### Formation energy of crystals that contain aluminium and selection of a candidate

A crystal with a formation energy of -2.69 eV/atom, within a tolerance of 0.10 eV/atom, is sought among 14 crystals that contain aluminium. Calculations are performed one crystal at a time, with MACE-MPA-0 in MACE 0.3.16.

Earlier calculations provide the volume per atom for every candidate, as shown below.

```
candidate,structure,volume per atom (Å³)
Al3RhRu2,P-3m1,13.55
Al3NO3,R-3m,9.34
Al3In2As4P,Cm,25.01
AlGa3AsP3,R3m,21.48
Nb6AlSnC2,Fm-3m,15.61
LaSc2AlO6,R32,12.72
Al2In3As2P3,R3m,25.19
Al5SbAs5P,Cm,23.75
Sc3Al3Ga2N8,Cm,10.01
AlCuRh,Pmmm,16.16
Al2GaIn2As5,R3m,25.79
Nb8Al2C3N3,P-3m1,12.87
Al5P4N,R3m,18.65
AlIn4N5,R3m,14.98
```

The choice of candidates is guided by earlier results for crystals that contain aluminium, in which a larger volume per atom mostly goes with a higher formation energy.

1. Nb8Al2C3N3 was calculated first and yielded -0.70 eV/atom.
2. Since the value was above the target, Al3NO3 was tried next, with a smaller volume per atom of 9.34 Å³. The result was -2.64 eV/atom.

This is within the tolerance of the target, so this crystal is the one sought, and the search was ended after two runs.